The task in this exercise is to find the pressure that brings the Fermi velocity of ZnAu (CsCl type) to 15.338 ×10⁵ m/s, to within 0.010 ×10⁵ m/s, using r2SCAN as implemented in the unnamed code. Calculations are available only at the following settings: 0, 5, 10 and 20 GPa.

At 0 GPa, the first result is 15.260 ×10⁵ m/s. Our first choice was an extreme setting, and it produced a value that is too low. Only one side of the range is left to search. Running 5 GPa gives 15.337 ×10⁵ m/s. That value lies close enough to the target of 15.338 ×10⁵ m/s, and the search stops after two runs.